The share of W replaced by Re is sought at which W3MoTe8 (Pm) has a density of states near the Fermi level of 0.407 states/eV per atom within 0.002 states/eV per atom. Each run is an LDA calculation in GPAW. All calculations use structures relaxed earlier with PBE+D3(BJ). Settings other than 0, 33.3, 66.7 and 100 % are not available.

A first run at 66.7 % yields 0.413 states/eV per atom.

Too high, with no direction known from one run. A second run at 33.3 % gives 0.402 states/eV per atom.

No setting meets the tolerance. The target 0.407 states/eV per atom lies between the results for 33.3 % and 66.7 %, but neither is close enough. The nearest is 33.3 %, with 0.402 states/eV per atom. Linear interpolation reaches the target at about 48 %.